## Finding a target effective electron mass among crystals of space group I4/mmm

Using PBEsol in FLEUR, we calculate the effective electron mass of 8 crystals of space group I4/mmm one by one until a value of 0.329 mₑ, within 0.020 mₑ, is found. The geometries entering these calculations come from an earlier relaxation with PBE. The table below lists the minimum direct gap of each candidate, as known from earlier calculations.

```
candidate  minimum direct gap (eV)
Li2PdH4                       2.02
Ba4PbO5                       1.17
SrCa2F6                       6.89
YSc2InN4                      0.64
Sr4Sb2O                       1.08
Bi2SeO2                       1.26
Na4LiF5                       5.98
Pb3SeS2                       0.34
```

Among crystals of space group I4/mmm, a larger minimum direct gap mostly goes with a larger effective electron mass, as earlier results show. This tells us which candidates to try first.

1. For Pb3SeS2, the first candidate, the calculation yields 0.136 mₑ.
2. The result lies below the target, and we therefore turn to a crystal with a larger minimum direct gap: Bi2SeO2, whose minimum direct gap is 1.26 eV. It gives 0.153 mₑ.
3. Since the value is too low, we choose Na4LiF5, which has a larger minimum direct gap of 5.98 eV. The calculation yields 0.621 mₑ.
4. This is too high, so the next candidate should have a smaller minimum direct gap. We take Li2PdH4, with a minimum direct gap of 2.02 eV, and obtain 0.339 mₑ.

This crystal therefore meets the target of 0.329 mₑ within the tolerance, and the search ends after four runs.